A crystal with a volume per atom of 31.6 Å³, within 0.4 Å³, is sought among 9 crystals of three elements. One candidate at a time is calculated with rVV10 in the unnamed plane-wave code. The mean atomic mass of each candidate is already known and is listed below.

```
candidate,structure,mean atomic mass (u)
Hf2TeS3,P-3m1,97
Sn4TeS7,P3m1,69
H4C8N,P-1,9
HfVS4,P-3m1,60
Bi4SeS,P-3m1,158
Sb4SeS,P-3m1,100
ZrSi3S8,C2/m,36
GeSnS3,P2_1/c,58
As4SeS,P-3m1,68
```

Earlier results are available for crystals of three elements. They show that the volume per atom mostly rises with the mean atomic mass, so a higher mean atomic mass points to a larger volume per atom. This guides the selection.

1. For Hf2TeS3, the first candidate, the volume per atom is 25.4 Å³.
2. Since the value is too low, Bi4SeS is taken next for its higher mean atomic mass of 158 u. The result is 31.4 Å³.

The crystal therefore meets the target. No further candidates were examined.